# Biaxial strain in the (001) plane needed for a target volume per atom in Ni2SiGe (Pmn2_1)

Target: volume per atom of Ni2SiGe (Pmn2_1) at 12.77 Å³ ± 0.01 Å³. Variable: biaxial strain in the (001) plane. Method PBEsol, program VASP. Runs are available only at 0, +1, +2 and +3 %.

At 0 %: 12.47 Å³. The result is too low, and stretching a crystal usually gives it more volume. That points to +2 %, which was run next and gives 12.70 Å³. Estimate by straight line: +2.6 %. Next run at +3 %: 12.77 Å³. That meets the tolerance. No further runs needed.